Which of the 11 crystals that contain niobium has a formation energy within 0.100 eV/atom of -0.758 eV/atom? I calculated the candidates in turn with WC, using SIESTA 5.4.2.

The mean atomic mass is already known for all candidates:

| candidate | mean atomic mass (u) |
|---|---|
| Hf3TiNb2N6 (P-3m1) | 71.10 |
| TaNb2N3 (P-62m) | 68.13 |
| Hf3Nb2MoN6 (P-3m1) | 75.11 |
| Nb3VO8 (C2/m) | 38.14 |
| NbSb2 (C2/m) | 112.14 |
| TiNbCN (P4/mmm) | 41.70 |
| Nb3N2O3 (Cmc2_1) | 44.34 |
| Ta3Nb (Cmmm) | 158.94 |
| NbO2 (I4_1/amd) | 41.63 |
| TiNbN2 (Imma) | 42.20 |
| TaNbSb4 (P2/m) | 126.82 |

As a guide, earlier results for crystals that contain niobium suggest that a higher mean atomic mass usually goes with a higher formation energy, and candidates are chosen on that basis.

1. The calculation for TiNbN2, the first candidate, gives -1.781 eV/atom.
2. That is too low, so the next candidate should have a higher mean atomic mass: Hf3Nb2MoN6, at 75.11 u. It gave -1.660 eV/atom.
3. Since the result is below the target, I chose a crystal with a higher mean atomic mass, namely NbSb2 (112.14 u), which gave -0.274 eV/atom.

I have to report that the search did not turn up the crystal. From the data collected so far, and following the selection rule, its mean atomic mass ought to lie between 75.11 u and 112.14 u. No candidate that has not yet been tried sits in that window. For reference, the closest result was -0.274 eV/atom for NbSb2.